## Searching crystals that contain mercury for a target band gap

The task is to find, among 13 crystals that contain mercury, a crystal whose band gap is 1.50 eV within 0.06 eV. Calculations with r2SCAN in VASP 6.6.1 treat one candidate after another.

For each candidate, the mean nearest-neighbour distance is already known from previous calculations:

| candidate | structure | mean nearest-neighbour distance (Å) |
|---|---|---|
| MgCdHg2Te4 | Pmm2 | 2.82 |
| Hg2TeSe | P3m1 | 2.73 |
| ZnHgS2 | P-4m2 | 2.40 |
| HgSO4 | Pmn2_1 | 1.61 |
| TiHg2Se4 | I-4 | 2.49 |
| Hg5Se2S3 | I-4m2 | 2.61 |
| Cd2HgTe3 | P3m1 | 2.84 |
| Mg2Zn3HgS6 | P3m1 | 2.38 |
| ZnHg2PbTe4 | R3m | 2.82 |
| Cd2HgTe3 | Pm | 2.84 |
| HgPbSe2 | R-3m | 2.95 |
| ZrCuAgHgS4 | I-4 | 2.38 |
| LaAlHg2 | Heusler | 3.17 |

The choice of candidate follows a pattern seen earlier for crystals that contain mercury. Where the mean nearest-neighbour distance is larger, the band gap is mostly smaller. First comes TiHg2Se4, whose band gap is 0.76 eV. Too low. The next candidate should have a smaller mean nearest-neighbour distance, so we take Mg2Zn3HgS6 (2.38 Å). Its result is 1.48 eV. Its value matches the target of 1.50 eV within the tolerance, so this is the crystal the search looked for.